## Search over share of Sn replaced by C for a given volume per atom of Si3Sn (P3m1)

The question addressed here is which share of Sn replaced by C gives Si3Sn (P3m1) a volume per atom of 23.71 Å³, to within 0.50 Å³. Runs are carried out with PET-OMat-S in UPET. The set of permitted settings is limited to 0, 25, 50, 75 and 100 %, and any run must use one of these.

A first calculation at 75 % returns 17.05 Å³. That is too low, but which way to go is not yet known from one run. A trial at 100 % gives 14.75 Å³.

The last two points, joined by a straight line, meet the target at around 3 %. Taking the nearest available setting, 0 %, the result is 23.94 Å³. With this the target of 23.71 Å³ is met to within tolerance, and no further runs are needed.